Our question is at what strain along [111] under uniaxial stress the mean nearest-neighbour distance of SrLiTiH6 (F-43m) reaches 1.940 Å, allowing a tolerance of 0.001 Å. To answer it, we run calculations with PBEsol in GPAW. Only -3, -2, -1 and 0 % are available as settings for the runs, and any answer must be chosen from among them.

We begin with a first run at -1 %, which gives 1.946 Å. With a value that is too high, we can use what physics tells us to pick the next setting. In this case stretching a crystal usually moves its atoms apart, which points toward -3 %, and that setting gives 1.933 Å. A straight line through the last two runs reaches the target at about -1.9 %. The nearest setting available is -2 %, and it gives 1.940 Å. This is close enough to 1.940 Å to count as a match, so no further runs are needed. In total we made three runs.